For In2SeS (Pm), the strain along [100] under uniaxial stress was sought at which the band gap equalled 0.524 eV to within 0.008 eV. The band gap was calculated with PBEsol+D3(BJ) using GPAW. These calculations were performed on structures relaxed in advance with PBE+D3(BJ). Runs were possible only at the following settings: -3, -2, -1 and 0 %.

The search began at 0 %, where the result was 0.412 eV.

Since the first run already lay at an end of the range and fell below the target, the remaining choices lay on a single side. The search moved to -2 %, where the result was 0.524 eV.

This value satisfied the tolerance set for the target, and the search finished after two runs in total.